**TaWMoN3 (R3): locating a target volume per atom as a function of biaxial strain in the (0001) plane**

The biaxial strain in the (0001) plane required for the volume per atom of TaWMoN3 (R3) to reach 10.342 Å³, within a tolerance of 0.020 Å³, is located by a series of r2SCAN runs in the unnamed code. Calculations were restricted to -1.5, -0.75, 0, +0.75 and +1.5 %.

The first run, at +0.75 %, gives 10.449 Å³.

0 % was tried next, because the value so far was too high and stretching a crystal usually gives it more volume. It gave 10.346 Å³. The target of 10.342 Å³ is thus met at 0 %, with 10.346 Å³, after two runs.